# Solving for strain along [0001] under uniaxial stress: the density of Sb2TeSe2 (R-3m)

For Sb2TeSe2 (R-3m), we search for the strain along [0001] under uniaxial stress at which the density equals 6.173 g/cm³ within 0.009 g/cm³. All runs use HSE06+D3 in VASP. Runs are possible at -2, -1, 0, +1 and +2 %, and at no other setting.

The first run, at 0 %, gives 6.127 g/cm³.

We know that stretching a crystal usually lowers its density. With the current value too low, this points to -1 %, which yields 6.172 g/cm³.

This matches the target 6.173 g/cm³ within the tolerance, so no further run is needed. The search uses two runs.